So, for Sr2ZrSnO6 (Amm2): which pressure brings its volume per atom to 13.65 Å³, to within 0.03 Å³? We'll work it out with rigid-ion Morse, using LAMMPS 22 Jul 2025. Keep in mind that the choices are 0, 2, 4 and 8 GPa. We can't do a run at any other setting.

First try: 0 GPa, which gives 13.95 Å³. The value so far is too high, and we know that pressure lowers the volume per atom. That points us to 4 GPa, which gives 13.64 Å³.

This is close enough to 13.65 Å³, within the tolerance, so the search is done after two runs. Interpolated between the runs, the setting for exactly 13.65 Å³ would be around 3.87 GPa.